### The biaxial strain in the (001) plane at which Al3Ni9C (P4/mmm) attains a chosen strain normal to the plane

Here the question is at which biaxial strain in the (001) plane the strain normal to the plane of Al3Ni9C (P4/mmm) comes to 3.0 % (within 0.3 %). Calculations with PBE in VASP provide the answer. Runs are available at -2.4, -1.2, +1.2 and +2.4 % and at no other settings.

A first run at -1.2 % returns 1.5 %.

The value so far is too low. Since a crystal that is stretched in a plane usually gets thinner across it, the next run moved to -2.4 %, which gave 3.1 %. The result falls within the tolerance, so this setting is the one we keep.